For Si3Ge2Sn (Imm2), the biaxial strain in the (001) plane is varied until the calculated volume per atom equals 22.68 Å³ within 0.05 Å³. All runs use PET-OMAD-S in UPET 0.3.1. Only the following settings can be evaluated: -2.4, -1.2, 0, +1.2 and +2.4 %.

The first run, at 0 %, gives 22.98 Å³. The value so far is too high. Since stretching a crystal usually gives it more volume, the next run uses −2.4 %, which gives 22.39 Å³. From a straight line through the previous two points, the target should be reached at roughly −1.2 %. The next run, at −1.2 %, gives 22.69 Å³. This satisfies the tolerance, and the search is concluded.